# Lattice parameter c of WS3 (P4/nmm) as a function of pressure

This memo describes a search for the pressure at which WS3 (P4/nmm) has a lattice parameter c of 5.404 Å, with a tolerance of 0.020 Å. The calculations use PBE+D3(BJ) in GPAW. Calculations are available only at the following settings: 0, 0.5, 1 and 2 GPa.

At 0.5 GPa, the initial run gives 5.598 Å. With the result too high, the next setting is chosen on the side indicated by physics: pressure usually shortens the lattice parameters. The run at 1 GPa returns 5.518 Å. Drawing a straight line through the two most recent results gives an estimate of about 1.71 GPa. At 2 GPa, the nearest setting available, the value is 5.397 Å. The result is close enough to the target, and the search stops after three runs.

The table below lists each run described above, in the order performed.

```
pressure (GPa)  c (Å)
0.5             5.598
1               5.518
2               5.397
```